**Computational search for a given volume per atom in crystals of space group Cmmm**

From a set of 10 crystals of space group Cmmm, a crystal with a volume per atom of 12.45 Å³, within 0.20 Å³, is to be found by successive SevenNet-0 calculations with SevenNet.

The table below lists the previously known mean atomic mass of each candidate.

```
candidate    mean atomic mass (u)
BaSrZr2O6                   50.34
Ge3SnS4                     58.10
ZrGeO4                      37.98
Si3GeO8                     23.74
YRu2ReSi2                   88.90
ZnCd2Co6Si3                 60.67
Zr4CN3                      52.37
ZrSnO4                      45.66
ZrSiO4                      30.55
W5Mo                       169.19
```

In previous results for crystals of space group Cmmm, the mean atomic mass and the volume per atom tend to rise together, so a higher mean atomic mass is taken to indicate a larger volume per atom when candidates are selected.

The search begins with ZrSiO4, for which a volume per atom of 10.52 Å³ is calculated.

Since this result is too low, a crystal with a higher mean atomic mass is selected next: Zr4CN3, with 52.37 u, which gives 12.51 Å³.

This result is within the tolerance, so this crystal was identified as the one sought.